There are 8 candidates, all crystals of four elements. The goal is a formation energy of −3.1238 eV/atom, with a tolerance of 0.0400 eV/atom. Calculations use PBE in CP2K, one crystal at a time. Each candidate has a volume per atom from earlier calculations. These are listed below.

| candidate | volume per atom (Å³) |
|---|---|
| Ti2FeSeS3 (Cm) | 16.018 |
| KAgPbN2 (P-4m2) | 23.341 |
| NbWMoSi6 (Imm2) | 14.007 |
| Cd2Hg2Se3S (Pm) | 29.439 |
| MgSi2GeP4 (I-4) | 21.321 |
| Ni3Pd2PtSi2 (Pm) | 12.989 |
| HfSeSN2 (I-4m2) | 15.979 |
| ZrHf2VO8 (Pmm2) | 10.881 |

For crystals of four elements, volume per atom and formation energy tend to rise together. Earlier results show a larger volume per atom mostly paired with a higher formation energy. This steers the choice. The search starts with KAgPbN2. The result is 0.8276 eV/atom. The result is too high. Next is ZrHf2VO8, with a smaller volume per atom (10.881 Å³). It gives −3.1252 eV/atom. This is the crystal sought. The search ends.